### Adjusting the pressure to set the lattice parameter a of Li2La2Ti3O10 (I4/mmm)

At which pressure does the lattice parameter a of Li2La2Ti3O10 (I4/mmm) reach 3.8231 Å, within 0.0010 Å? We answer this with PBEsol calculations in VASP 6.6.1. Runs are only possible at the following settings: 0, 4, 8 and 12 GPa.

The search begins at 8 GPa, with a result of 3.8153 Å. It is well established that pressure usually shortens the lattice parameters. With the current value too low, the sensible next choice is 0 GPa, and it yields 3.8364 Å. A linear estimate through the two most recent results points to about 5.0 GPa. At 4 GPa, the nearest setting available, we get 3.8232 Å. The result falls within the tolerance, which completes the search in three runs.